Mean nearest-neighbour distance of ZnHgSeS (Pmm2) as a function of biaxial strain in the (001) plane

The runs below seek the biaxial strain in the (001) plane at which ZnHgSeS (Pmm2) has a mean nearest-neighbour distance of 2.4206 Å, within 0.0020 Å. All of them were carried out with r2SCAN in VASP 6.6.1. Runs can be carried out at -3, -1.5, 0, +1.5 and +3 % and at no other settings.

At 0 %, the starting point, the calculation yields 2.4397 Å.

The result up to here was too high. Given that stretching a crystal usually moves its atoms apart, the appropriate next setting was -3 %, and it gave 2.4218 Å.

As this lies within the tolerance of the target, the search ended at this point.